We calculate the degree of spin polarisation near the Fermi level of 8 crystals of two elements one by one with TM in VASP 6.6.1 until one reaches 47.06 % within 2.00 %. The calculations start from crystal structures relaxed with PBEsol. For all candidates, the mean atomic mass is known in advance, as the following table shows.

| candidate | structure | mean atomic mass (u) |
|---|---|---|
| Fe3Ni | C2/m | 57 |
| CoNi | P4/mmm | 59 |
| FeSi | P6/mmm | 42 |
| FeGe | P6/mmm | 64 |
| Co3Mo | P6_3/mmc | 68 |
| Fe3Sn | P6_3/mmc | 72 |
| FeSn | P6/mmm | 87 |
| FePb | P6/mmm | 132 |

Among crystals of two elements, a higher mean atomic mass mostly goes with a lower degree of spin polarisation near the Fermi level, according to earlier results. The search uses this to pick the next candidate. We calculate Co3Mo first and obtain 10.68 %. The result is too low. A lower mean atomic mass points to FeSi, with 42 u, and the calculation gives 54.13 %. The last two results, joined by a straight line, point to a mean atomic mass of about 46 u. Among the candidates left, Fe3Ni with 57 u is nearest, and its result is 42.25 %. After three runs, the search ends without a match. The results so far and the rule that guides the search place the wanted crystal at a mean atomic mass between 42 u and 57 u, yet none of the untried candidates falls in this range. The closest result is that of Fe3Ni, at 42.25 %.